## Finding a crystal with a set transverse speed of sound among crystals that contain tin

Which of 10 crystals that contain tin has a transverse speed of sound of 2.37 km/s, within 0.07 km/s? The search answers this by calculating one candidate at a time with MACE-MPA-0 in MACE. The table below lists the known mean atomic mass of each candidate.

```
candidate       structure  mean atomic mass (u)
HfGe2SnO8           I-4m2                 47.54
Ag12Sn3Sb            Pmm2                110.77
Mg2Zn2GeSn3O12         R3                 40.01
Hf3SnS8                P2                 75.89
TiGe2SnO6             R3m                 40.78
InNi6Sn             P-6m2                 73.21
MgZn2SnO4              Pm                 42.22
Hf4SnO10             C2/m                 66.18
TiSiSn2O8            Cmm2                 36.78
CuPdSn2             P-3m1                101.85
```

Among crystals that contain tin, a higher mean atomic mass mostly goes with a lower transverse speed of sound. The search uses this to pick candidates.

A first calculation for Ag12Sn3Sb yields a transverse speed of sound of 1.40 km/s.

This is below the target. The next crystal is InNi6Sn, whose mean atomic mass of 73.21 u is lower. It gives 2.59 km/s.

The straight line through the last two results points to a mean atomic mass of about 80.15 u. The next candidate is Hf3SnS8, at 75.89 u. Its value is 2.36 km/s.

Hf3SnS8 meets the target with 2.36 km/s. The search took three runs.